### Finding the pressure that gives ZrRu (CsCl type) the wanted Fermi velocity

The question for ZrRu (CsCl type) is which pressure puts its Fermi velocity at 7.206 ×10⁵ m/s, allowing 0.040 ×10⁵ m/s either way. We find out with PBEsol calculations in VASP 6.6.1. The settings available for the runs were 0, 5, 10 and 20 GPa, and no others.

The first run, at 0 GPa, gives 6.331 ×10⁵ m/s. Because the starting setting was already at the edge of the range, a result that is too low leaves the search with only one direction to move in. Trying 5 GPa next gives 6.589 ×10⁵ m/s. A linear estimate from the last two runs puts the target near 17.0 GPa, so we run at 20 GPa, the closest setting available, and get 7.218 ×10⁵ m/s. Since the result now agrees with the target within the tolerance, no further runs are needed.